The aim is to set the share of Sc replaced by Al so that Sc5GaN6 (C2/m) reaches a maximum zone-centre vibration frequency of 785.07 cm⁻¹, to within 4.00 cm⁻¹. Calculations with PET-OMAD-S in UPET 0.3.1 are used for this. Only a fixed set of settings is allowed: 20, 60, 80 and 100 %.

At 80 %, the starting point, the value is 762.99 cm⁻¹. That is too low. One run cannot show which way to go, so we try a second setting, at 20 %. It gives 697.87 cm⁻¹. This is worse, not better. So we switch to the other side, at 100 %. There the value is 785.81 cm⁻¹. That lies within the tolerance. The search is complete after three runs. Between the runs, interpolation gives about 99.4 % for exactly 785.07 cm⁻¹.